Here we look for the pressure at which the volume per atom of MgZnO2 (P3m1) equals 12.011 Å³, within 0.080 Å³, based on PBE+D3(BJ) calculations in GPAW 26.7.0. Runs are available only at the following settings: 0, 4, 8 and 16 GPa.

A first run at 16 GPa yields 10.282 Å³. So far the result is too low. It is known that pressure lowers the volume per atom, which points the search toward 8 GPa. That run gives 11.322 Å³. The last two runs, joined by a straight line, give an estimate of about 2.7 GPa. The next run therefore goes to 4 GPa, the nearest available setting, giving 11.628 Å³. Drawing a straight line through the last two results puts the target near -1.0 GPa. The closest setting on offer is 0 GPa, and it gives 11.976 Å³. This meets the target: 0 GPa, with 11.976 Å³.